We search 10 crystals of space group C2/m for a volume per atom of 18.628 Å³, within 0.700 Å³. Each candidate needs its own calculation. These use r2SCAN in VASP.

We already have the mean atomic mass of each candidate. The table shows these values.

| candidate | mean atomic mass (u) |
|---|---|
| Ti5TlS8 | 50.01 |
| Cu6Ag | 69.88 |
| Sn4Te3Se | 117.08 |
| ZnH8Br2N4 | 19.29 |
| Na6HgSn2 | 63.99 |
| NbGaO4 | 37.77 |
| LaSc4InN6 | 43.13 |
| ZrTiSe4 | 75.83 |
| Sc2Al3InN6 | 30.81 |
| Ru2Mo | 99.36 |

Earlier data on crystals of space group C2/m help here. In these, the volume per atom is mostly larger where the mean atomic mass is higher. This tells us which candidate to try.

The first calculation is for NbGaO4. It gives 12.491 Å³. This is too low. So we pick a crystal with a higher mean atomic mass: Na6HgSn2, with 63.99 u. It gives 28.677 Å³. A linear estimate from the last two results points to a mean atomic mass near 47.71 u. The closest remaining candidate is Ti5TlS8 (50.01 u). The result is 18.804 Å³. The value agrees with 18.628 Å³ within the tolerance. So this crystal is the one we wanted.